Which of 12 films with (0001) faces that contain oxygen has an electron affinity of 3.21 eV, within 0.10 eV? We calculate the electron affinity one candidate at a time with PBE in CP2K. All structures had previously been relaxed with PBEsol, a different method from the one used for the properties.

Values of the band gap from earlier calculations are available for all candidates and appear in the table that follows.

| candidate | crystal structure | film | band gap (eV) |
|---|---|---|---|
| GaInO3(0001) | R-3 | 4.7 Å | 1.4 |
| Sc2O3(0001) | P-3m1 | 11.1 Å | 3.9 |
| SnO2(0001) | P3_221 | 8.3 Å | 1.9 |
| AlGa3O6(0001) | – | 9 Å, Al at the surface | 3.1 |
| SiO2(0001) | P3_221 | 9.1 Å | 4.0 |
| YGa3O6(0001) | – | 9 Å, Y at the surface | 1.7 |
| GeO2(0001) | P3_221 | 15.2 Å | 3.5 |
| AlGaO3(0001) | R-3 | 17.7 Å | 3.8 |
| LiNbO3(0001) | R-3 | 9.5 Å | 4.1 |
| TiNiO3(0001) | R-3 | 9.0 Å | 0.8 |
| In2O3(0001) | R-3c | 9.7 Å | 1.5 |
| Mg2Pt3O8(0001) | R-3m | 14.5 Å | 1.4 |

Since earlier results for films with (0001) faces that contain oxygen show a larger band gap mostly accompanying a smaller electron affinity, the search among them relied on this tendency.

The first calculation, for Mg2Pt3O8(0001), yields 5.28 eV.

The value exceeds the target, so the next candidate has a larger band gap. This is AlGa3O6(0001), with 3.1 eV, and it gives 3.87 eV.

A straight line through the last two results puts the target at a band gap of about 3.9 eV. Of the remaining candidates, Sc2O3(0001) comes closest (3.9 eV), and it gives 3.19 eV.

This crystal therefore meets the target of 3.21 eV, which completes the search after three runs.